PBEsol calculations in Quantum ESPRESSO, one candidate at a time, are used to find which of 12 crystals that contain zinc has a volume per atom of 10.735 Å³ to within 0.800 Å³. Candidates with their known mean atomic mass:

| candidate | mean atomic mass (u) |
|---|---|
| Zn2BrCl3 (P-6m2) | 53 |
| Zn6WTeN8 (Pm) | 51 |
| Zn4TeSe3 (P-43m) | 78 |
| ZnCdSn4O10 (Amm2) | 51 |
| Mg2Zn3O5 (R3m) | 32 |
| ZnCdSe2 (P6_3mc) | 84 |
| Cs2ZnSnI6 (P4/m) | 121 |
| ZnAlPS (R3m) | 39 |
| ZnBeSe2 (R3m) | 58 |
| ZnCdC2O6 (R-3) | 30 |
| MgZnO2 (Pmmn) | 30 |
| Mg3Zn2CdTe6 (P31m) | 90 |

The choice of candidates follows a trend seen earlier for crystals that contain zinc. Those with a higher mean atomic mass mostly have a larger volume per atom.

Run 1, ZnAlPS: 19.784 Å³. Too high, so a crystal with a lower mean atomic mass is next: ZnCdC2O6 (mean atomic mass 30 u). It gives 10.344 Å³. The result is close enough to 10.735 Å³, and the search ends with this crystal.